**The volume per atom of HfTi3Si4 (Pm) as a function of biaxial strain in the (001) plane, with a search for a target value**

For HfTi3Si4 (Pm), I want the biaxial strain in the (001) plane that puts the volume per atom at 15.008 Å³, within 0.020 Å³. The runs use PBEsol in VASP. Runs were possible only at -1, -0.5, 0, +0.5 and +1 %, so the answer is limited to these settings.

I start at +0.5 %, which gives 15.183 Å³. The last result was too high. Since stretching a crystal usually gives it more volume, the target lies toward -0.5 %, and that run gave 15.013 Å³. With this, the search is done. The result is within the tolerance, and it took two runs.